Matching a target band gap within a set of crystals of three elements

The question here is which of 14 crystals of three elements has a band gap of 2.05 eV to within 0.20 eV. We calculate the band gap candidate by candidate with PBEsol+D3, using SIESTA. The geometries used throughout were relaxed beforehand with PBE, a different method from the one used for the properties. For guidance we list the known mean atomic mass of each candidate:

<table>
<tr><th>candidate</th><th>structure</th><th>mean atomic mass (u)</th></tr>
<tr><td>SrSnO3</td><td>P4/mbm</td><td>50.87</td></tr>
<tr><td>Ca6GaN5</td><td>P6_3/mcm</td><td>31.69</td></tr>
<tr><td>AlGa4Sb5</td><td>R3m</td><td>91.47</td></tr>
<tr><td>LaAlO3</td><td>R-3c</td><td>42.78</td></tr>
<tr><td>MgSiN2</td><td>Pna2_1</td><td>20.10</td></tr>
<tr><td>LaAlO3</td><td>I4/mcm</td><td>42.78</td></tr>
<tr><td>GaAlN2</td><td>R-3m</td><td>31.18</td></tr>
<tr><td>Hg6SeS5</td><td>P3m1</td><td>120.23</td></tr>
<tr><td>Al5GaN6</td><td>Cm</td><td>24.06</td></tr>
<tr><td>Al5GaN6</td><td>P31m</td><td>24.06</td></tr>
<tr><td>Al6P5N</td><td>P31m</td><td>27.56</td></tr>
<tr><td>CsGaS2</td><td>C2/c</td><td>66.69</td></tr>
<tr><td>Mg4Zn3O7</td><td>R3m</td><td>28.95</td></tr>
<tr><td>Cd5Te2S3</td><td>R3m</td><td>91.34</td></tr>
</table>

In earlier results for crystals of three elements, candidates with a higher mean atomic mass mostly had a smaller band gap, so we let the mean atomic mass steer the search.

The search starts with Al5GaN6 (P31m), which gives 3.69 eV.

The value lies above the target, so we move to SrSnO3, whose higher mean atomic mass of 50.87 u should help. It gives 1.16 eV.

Being below the target, this calls for a candidate with a lower mean atomic mass. GaAlN2, at 31.18 u, gives 2.05 eV.

This is close enough to 2.05 eV to satisfy the tolerance, and we take this crystal as the result.